Reaching a chosen shortest interatomic distance in GaN (zinc blende) by adjusting biaxial strain in the plane normal to [001]

The question here concerns GaN (zinc blende): what biaxial strain in the plane normal to [001] brings its shortest interatomic distance to 1.921 Å, give or take 0.001 Å? Calculations with LDA, carried out in the unnamed code, provide the answer. A run is possible at each of -3, -1.5, 0 and +1 %, and these are the only settings we can use.

A first calculation at 0 % returns 1.929 Å. The result up to this point is too high. It is known that stretching a crystal usually moves its atoms apart, so the setting has to be shifted accordingly, and with −3 % the calculation gives 1.912 Å.

Drawing a straight line through the two latest results, we expect the target near −1.4 %. We therefore run at −1.5 %, the closest setting available, and obtain 1.921 Å. The result is close enough to the target value of 1.921 Å to fall within the tolerance, and the search is complete after three runs.